### Searching crystals that contain zinc for a given minimum direct gap

The task: find, among 14 crystals that contain zinc, a crystal whose minimum direct gap is 1.808 eV within 0.080 eV. We run r2SCAN+D3(BJ)-ATM in the unnamed code, one candidate at a time.

Listed below is the known mean atomic mass for each of the candidates.

\begin{tabular}{lrr}
\hline
candidate & structure & mean atomic mass (u) \\
\hline
Zn8Te2Se3S3 & P3m1 & 69.5 \\
MgZnSe2 & Pmc2\_1 & 61.9 \\
MgZn3S4 & P3m1 & 43.6 \\
ZnH2O2 & P-3m1 & 19.9 \\
ZnS & P6\_3mc & 48.7 \\
Mg2ZnCd2S5 & Imm2 & 49.9 \\
ZnGeO3 & R-3 & 37.2 \\
BaZnF4 & Cmc2\_1 & 46.5 \\
Mg4Zn3O7 & C2/m & 29.0 \\
CaMg2ZnCd2S6 & Cm & 47.6 \\
ZnTe & zinc blende & 96.5 \\
Zn4SeS3 & P3m1 & 54.6 \\
CaMg2ZnCd2Se6 & Cm & 71.1 \\
CaMg2ZnCd2O6 & Cm & 39.6 \\
\hline
\end{tabular}

The choice follows a trend seen for crystals that contain zinc. Earlier results show that a higher mean atomic mass mostly comes with a smaller minimum direct gap.

Starting with Mg2ZnCd2S5, we get 2.559 eV.

Since that is too high, we choose MgZnSe2, with a higher mean atomic mass of 61.9 u, and obtain 2.555 eV.

Too high. We move to a higher mean atomic mass and take CaMg2ZnCd2Se6, with 71.1 u, which gives 2.078 eV.

That is too high, so the next pick has a higher mean atomic mass: ZnTe, at 96.5 u. It gives 1.861 eV.

That matches the target 1.808 eV within the tolerance, so this is the crystal we wanted.